Using PBEsol in VASP, we look for the thickness of a film with (100) faces that brings the surface energy of LaNiBP (P4/nmm) to 1.30 J/m², within 0.01 J/m². We restrict the search to 6, 8.1, 10.1 and 12.1 Å, since these are the only settings at which a run is possible.

The first run, at 6 Å, gives 1.36 J/m². Our first choice is the setting at one end of the range, and the result is too high. Only one side is left to search. We continue with 8.1 Å, which gives 1.30 J/m². This is within the tolerance, so the search stops here.